Aim: find among 11 films that contain oxygen one whose ionisation energy is 6.8 eV, within 0.1 eV. Candidates are run one by one with PBEsol in VASP 6.6.1. From earlier work, the band gap of each candidate is as follows.

<table>
<tr><th>candidate</th><th>crystal structure</th><th>film</th><th>band gap (eV)</th></tr>
<tr><td>ZrSnO4(001)</td><td>I4_1/amd</td><td>3.4 Å</td><td>0.8</td></tr>
<tr><td>AlGaO3(110)</td><td>C2/m</td><td>8.7 Å</td><td>2.6</td></tr>
<tr><td>Ba2SO(11-20)</td><td>R-3m</td><td>8.3 Å</td><td>2.3</td></tr>
<tr><td>NaSc2AgO4(010)</td><td>C2/m</td><td>4.8 Å</td><td>1.6</td></tr>
<tr><td>ZrTiO4(100)</td><td>Pmma</td><td>7.8 Å</td><td>2.4</td></tr>
<tr><td>Y2O3(0001)</td><td>P-3m1</td><td>11.8 Å</td><td>4.2</td></tr>
<tr><td>In2O3(110)</td><td>C2/m</td><td>9.5 Å</td><td>0.9</td></tr>
<tr><td>CsRbO2(100)</td><td>Imm2</td><td>6.3 Å</td><td>0.7</td></tr>
<tr><td>YVO4(110)</td><td>I4_1/amd</td><td>5.0 Å</td><td>3.1</td></tr>
<tr><td>NaScSi2O6(001)</td><td>C2/c</td><td>7.7 Å</td><td>1.9</td></tr>
<tr><td>LaYO3(11-20)</td><td>P-3m1</td><td>3.8 Å</td><td>2.9</td></tr>
</table>

Earlier results for films that contain oxygen show that those with a larger band gap mostly have a higher ionisation energy, which guides the choice here.

A first run on NaScSi2O6(001) returns an ionisation energy of 5.6 eV. That is too low, so a crystal with a larger band gap is next: AlGaO3(110), whose band gap is 2.6 eV. It gives 6.8 eV. That is the one. Two runs in all.